Screening crystals of space group Cm for a chosen density

Among 11 crystals of space group Cm, we look for one whose density equals 6.63 g/cm³ to within 0.10 g/cm³. The density is calculated with MACE-MPA-0 in MACE 0.3.16, one candidate after another.

As a guide, the following table gives the known mean atomic mass of each candidate.

| candidate | mean atomic mass (u) |
|---|---|
| ScAl3N4 | 22.74 |
| Cd6TeSe4S | 95.83 |
| Si3Ge4Sn | 61.69 |
| Zn2SO | 44.70 |
| ZrSiN2O | 32.66 |
| Al5SbAs5P | 55.19 |
| Cu2HgGeSeS3 | 71.93 |
| In5BP3N3 | 59.99 |
| Al3Ga3PN5 | 32.59 |
| Mg3CuO4 | 25.06 |
| TaNb3As6P2 | 80.93 |

Among crystals of space group Cm, a higher mean atomic mass has mostly gone together with a higher density in earlier results. We use this trend to decide which candidate to try next.

For the first candidate, ScAl3N4, the density comes to 3.26 g/cm³. Since the value is too low, the search turns to a higher mean atomic mass, choosing TaNb3As6P2 (80.93 u). It gives 7.63 g/cm³. If we draw a straight line through the last two results, the target falls at a mean atomic mass of roughly 67.61 u. The closest remaining candidate is Cu2HgGeSeS3, at 71.93 u, which yields 5.59 g/cm³. So the search comes to an end without finding the crystal. If the guiding rule holds, its mean atomic mass ought to lie between 71.93 u and 80.93 u, and the results gathered so far agree with that, but no candidate we have not yet tried has a mean atomic mass in this range. The closest value we obtained was 7.63 g/cm³, for TaNb3As6P2.